The aim is to find the biaxial strain in the (0001) plane at which Al2GaAs3 (P3m1) has an in-plane stress of -1.829 GPa to within 0.400 GPa, using PBEsol in GPAW 26.7.0. Only -2.4, -1.2, +1.2 and +2.4 % can be used as settings for the runs.

We started at +2.4 %, which gives 3.505 GPa. At this stage the value is too high. Given that more stretching needs more tensile stress, the next setting is +1.2 %, at 1.831 GPa. From the last two runs, a linear estimate gives roughly -1.4 %. The run at -1.2 %, the closest available, yields -1.982 GPa. That falls within the tolerance, which ends the search after three runs.

Every run mentioned above appears in the table that follows, listed in order of calculation.

| strain (%) | in-plane stress (GPa) |
|---|---|
| 2.4 | 3.505 |
| 1.2 | 1.831 |
| -1.2 | -1.982 |